### Matching a wanted volume per atom within crystals of four elements

Which of 9 crystals of four elements has a volume per atom of 15.726 Å³, within 0.700 Å³? The volume per atom is calculated with PET-OMat-S in UPET 0.3.1, one candidate at a time. The candidates, with their known mean atomic mass:

```
candidate   structure  mean atomic mass (u)
Zr2HfTiN4        P2/m                    58
ScAlBN3          P3m1                    21
TaV2MoC4         C2/m                    53
ScAlSeS2         P2/m                    43
TaNbWC3         P-62c                    82
Cs2SnPbI6      P4/mmm                   135
Sc2TiBiO6          R3                    44
SnPb5Se3S3         Cm                   124
ZrHf3CN          Amm2                   109
```

For crystals of four elements, earlier results link a higher mean atomic mass mostly to a larger volume per atom. The search uses this to choose candidates.

Starting with Zr2HfTiN4 gives 11.445 Å³.

To bring the value up, TaNbWC3 with a higher mean atomic mass (82 u) is calculated next: 11.894 Å³.

Since the value is too low, the search moves to a higher mean atomic mass: ZrHf3CN (109 u), giving 16.108 Å³.

With the result inside the tolerance of the target, this crystal is the one sought. The search took three runs.